Among 12 crystals that contain hydrogen, we look for one with a minimum direct gap of 2.293 eV ± 0.100 eV. Candidates are calculated one by one with PBEsol in Quantum ESPRESSO 7.5. Relaxation of the structures was done first, with PBE.

The table lists the known mean atomic mass of each candidate.

```
candidate	mean atomic mass (u)
MgMoH2O5 (P-1)	22.5
MgH4Cl2O2 (C2/m)	14.6
CaAs2H4O8 (P-1)	21.5
SrAs2H4O8 (P-1)	24.6
AsH4F (P6_3mc)	16.3
H4NF (P6_3mc)	6.2
Na4LiH5 (I4/mmm)	10.4
NaHO (Cmcm)	13.3
CsH (CsCl type)	67.0
Li2HIO (Pnma)	31.6
CdHClO (P6_3mc)	41.2
BaSrH4 (P4/mmm)	38.2
```

Since earlier results for crystals that contain hydrogen mostly pair a higher mean atomic mass with a smaller minimum direct gap, the search is guided by the mean atomic mass. SrAs2H4O8 is calculated first and gives 3.869 eV. To lower the result, the next crystal has a higher mean atomic mass: CdHClO, 41.2 u, giving 2.312 eV. After two runs, CdHClO meets the target with 2.312 eV.